**Target transverse speed of sound of CdO (rock salt): scan over share of Cd replaced by Zn**

The transverse speed of sound of CdO (rock salt) was to be brought to 2.827 km/s, within 0.040 km/s, by choice of the share of Cd replaced by Zn. The runs used r2SCAN in the unnamed plane-wave code. The set of settings was fixed in advance at 0, 25, 50, 75 and 100 %, so runs could be made at these values only.

The run at 0 % came first and gave 2.552 km/s. After the first run at an extreme setting gave a value that was too low, the search was limited to settings on one side. The result for 25 % was 2.680 km/s.

The last two runs, joined by a straight line, met the target near 54 %. The next run used 50 %, as near as was available, and gave 2.832 km/s. That met the target of 2.827 km/s within the tolerance, so the search stopped.